Which of 15 crystals of space group P6_3/mmc has a Debye temperature of 176.28 K, within 20.00 K? To find out, we calculate the Debye temperature with PET-OMat-S in UPET 0.3.1 for one candidate after another.

Earlier calculations give the mean nearest-neighbour distance for every candidate, as shown in the following table.

| candidate | mean nearest-neighbour distance (Å) |
|---|---|
| ScCr2 | 2.63 |
| Zr4AlN3 | 2.37 |
| Zr2TaC | 2.50 |
| NbMoN2 | 2.21 |
| Sc2GaFe3 | 2.59 |
| TaAl2C2 | 2.10 |
| WMo2N3 | 2.18 |
| ScGa3C3 | 2.10 |
| FeRu3 | 2.58 |
| ScIn3C3 | 2.29 |
| Nb4GeC3 | 2.29 |
| NbVN2 | 2.12 |
| Na3Bi | 3.21 |
| HfAg3 | 2.94 |
| ScTl3C3 | 2.36 |

In earlier results for crystals of space group P6_3/mmc, the Debye temperature was mostly lower when the mean nearest-neighbour distance was larger. The next candidate is chosen with this in mind. We start with HfAg3. Its Debye temperature is 206.10 K. The value is too high, which points to a larger mean nearest-neighbour distance. The next choice, Na3Bi at 3.21 Å, yields 170.00 K. This is the crystal we were looking for, and the search ends here.